Runs with PET-OMat-S in UPET 0.3.1 determine at which biaxial strain in the (111) plane the maximum zone-centre phonon frequency without LO shift of YPtBi (half-Heusler) equals 172.9 cm⁻¹, within 1.0 cm⁻¹. Our setup supports runs at -4.5, -3, -1.5 and 0 % only.

Starting at 0 %, the calculation gives 153.1 cm⁻¹.

The first run uses a setting at the end of the available range and gives a value that is too low. Only settings on one side remain, so the next run uses -1.5 %, which gives 160.5 cm⁻¹.

From a linear estimate on the last two points, the target lies at about -4.0 %. The run at the nearest setting, -4.5 %, gives 172.8 cm⁻¹.

The target of 172.9 cm⁻¹ is met within the tolerance, so no further run is needed.

The table below gives each run in turn, in the order in which it was made.

| strain (%) | max. phonon at Γ, no LO shift (cm⁻¹) |
|---|---|
| 0 | 153.1 |
| -1.5 | 160.5 |
| -4.5 | 172.8 |